How I found the biaxial strain in the (001) plane for a chosen band gap in Ti2BrN2Cl (Pmm2)

To find the biaxial strain in the (001) plane that brings the band gap of Ti2BrN2Cl (Pmm2) to 0.548 eV (within 0.007 eV), I ran a series of PBE+D3(BJ) calculations in GPAW 26.7.0. Keep in mind that I can only compute at -1.5, -0.75, 0, +0.75 and +1.5 %.

I started at -1.5 % and got 0.680 eV. With the first run placed at one end of the range of settings and its result too high, all remaining candidates lie on a single side. Among them, 0 % comes next, and it gives 0.607 eV. From a linear estimate on the last two runs, the target should be at about +1.21 %. I went with +1.5 %, the nearest option, and it gives 0.549 eV. That meets the target within the tolerance, after three runs.